**Finding the biaxial strain in the (001) plane at which TaAl6Cu2Mo2 (Cm) reaches a chosen mean nearest-neighbour distance**

Problem: at which biaxial strain in the (001) plane does the mean nearest-neighbour distance of TaAl6Cu2Mo2 (Cm) reach 2.6186 Å, within 0.0005 Å? We answer this with PET-OMat-S calculations in UPET. Calculations are available only at the following settings: -1.6, -0.8, 0, +0.8 and +1.6 %.

A first calculation at 0 % returns 2.6280 Å. One run cannot show whether to increase or decrease the setting, and the value is too high. At -0.8 % we obtain 2.6285 Å. Reversing direction to +1.6 % gives 2.6187 Å. We have reached the target of 2.6186 Å within the tolerance, so we stop.